The task: find the biaxial strain in the (100) plane that gives Zn5TeSe4 (I-4m2) a volume per atom of 24.414 Å³, within 0.060 Å³. We use PBE in VASP. The available runs use -2, -1, 0, +1 and +2 %, and nothing lies in between.

At 0 %, the first calculation yields 24.733 Å³. So far the value is too high. We know that stretching a crystal usually gives it more volume. This points to −2 % as the next setting, and it yields 24.118 Å³. From a straight line through the last two points, the target lies at about −1.0 %. The nearest setting, −1 %, gives 24.419 Å³. This meets the target of 24.414 Å³ within the tolerance, after three runs in total.